At which biaxial strain in the (11-20) plane does the volume per atom of Sn (P6_3/mmc) reach 36.13 Å³, within 0.09 Å³? We answer this with calculations using PET-OMat-S in UPET. The calculations can be done only at -3, -2, -1 and 0 %.

At −3 %, the first run gives 35.45 Å³. So far the result is too low. Since stretching a crystal usually gives it more volume, we move to −1 %. The result is 36.34 Å³.

The results at −3 % and −1 % lie on either side of the target. A run at −2 %, between them, gives 35.88 Å³. The target, 36.13 Å³, falls between the results for −2 % and −1 %. No setting lies between these two. Neither result is close enough. The best available is −1 %, which gives 36.34 Å³. Linear interpolation puts the target at about −1.5 %.